The aim is to find, among 16 crystals of space group P3m1 that contain sulfur, one whose minimum direct gap comes to 1.96 eV, within 0.10 eV. I ran r2SCAN in the unnamed code for one candidate at a time. Here are the candidates with their mean atomic mass, which I had before the search.

| candidate | mean atomic mass (u) |
|---|---|
| Zn5CdSe2S4 | 60 |
| NaLiS2 | 24 |
| Zn3Se2S | 64 |
| Cd3Te2S | 104 |
| YAuS2 | 87 |
| Mg2ZnCdS4 | 44 |
| Ca2CdHgS4 | 65 |
| Cd5HgSe3S3 | 91 |
| MgZn5Te5S | 85 |
| Zn3Te2S | 81 |
| Mg8Se3S5 | 37 |
| Mg3Zn3SeS5 | 42 |
| Cd2TeS | 96 |
| Zn4SeS3 | 55 |
| Mg2SeS | 40 |
| HgGeS | 102 |

Among crystals of space group P3m1 that contain sulfur, the earlier calculations mostly pair a higher mean atomic mass with a smaller minimum direct gap. I applied this rule only to crystals of space group P3m1 that contain sulfur when choosing the next candidate.

For the first candidate, Cd3Te2S, I obtained 0.58 eV. The value lies below the target, so I went on to Ca2CdHgS4, whose mean atomic mass is lower (65 u). It gave 1.21 eV. Too low. I picked Mg2ZnCdS4 next, with a lower mean atomic mass of 44 u, and obtained 2.54 eV. A linear estimate from the last two results points to a mean atomic mass of about 53 u. Among those left, Zn4SeS3 with 55 u comes closest, and its result was 2.17 eV. Following a straight line through the last two results leads to a mean atomic mass of about 61 u. I ran Zn5CdSe2S4, the nearest remaining candidate at 60 u, and obtained 1.92 eV. Since this result is within the tolerance, I stopped here. This is the crystal the search was for.